Adjusting pressure to reach a chosen band gap in Ba3ZrTi2O9 (P4mm)

Using VASP with PBE0, the search determines the pressure at which the band gap of Ba3ZrTi2O9 (P4mm) equals 3.97 eV, within a tolerance of 0.01 eV. The structures used here were relaxed beforehand with PBEsol, a separate method from the one used for the properties. Runs are possible only at the following settings: 0, 5, 10 and 15 GPa.

Starting at 15 GPa, the workflow obtains 4.13 eV. With the starting setting at the edge of what is available and its result above the target, the search can only proceed in one direction. It moves to 10 GPa, where the calculation returns 4.06 eV. The linear estimate from the last two runs is about 3.6 GPa. Taking the nearest available setting, 5 GPa, the calculation gives 4.01 eV. Drawing a straight line through the two most recent results puts the target near 1.0 GPa, so the next run uses the closest available setting, 0 GPa, and obtains 3.97 eV. After four runs, the setting 0 GPa gives 3.97 eV, close enough to 3.97 eV to end the search.